Selecting from crystals that contain cadmium by elastic constant C44

This search covers 11 crystals that contain cadmium, and the aim is an elastic constant C44 of 19 GPa within 2 GPa. Candidates are calculated one by one with PBEsol in VASP 6.6.1.

For each candidate, the volume per atom is already known from earlier calculations:

```
candidate           volume per atom (Å³)
La2MnCdO6 (R-3)                     12.7
Cd3Te2S (I-4m2)                     30.8
ZnCdHgS3 (P3m1)                     23.1
Cd5TeSe2S2 (I-4m2)                  27.9
Ti2Cd (I4/mmm)                      17.6
MgCdAg2 (Heusler)                   17.9
KCdAs (P4/nmm)                      26.9
MgCd4Se5 (I-4m2)                    27.8
Cd2TeS (I-42d)                      29.1
SrCd2Sb2 (P-3m1)                    29.7
Zn2Cd2TeS3 (R3m)                    23.9
```

The choice draws on earlier results for crystals that contain cadmium: those with a larger volume per atom mostly show a lower elastic constant C44.

1. For MgCd4Se5, the first candidate, the elastic constant C44 comes out as 22 GPa.
2. Too high. Next comes Cd2TeS, whose volume per atom is larger, at 29.1 Å³, and its result is 23 GPa.
3. With Cd2TeS, the result moves away from the target, so the volume per atom cannot be all that matters. The search proceeds. Since the result is above the target, the next candidate has a larger volume per atom. The choice is Cd3Te2S (30.8 Å³), which gives 20 GPa.

That value lies close enough to 19 GPa, and this crystal ends the search after three runs.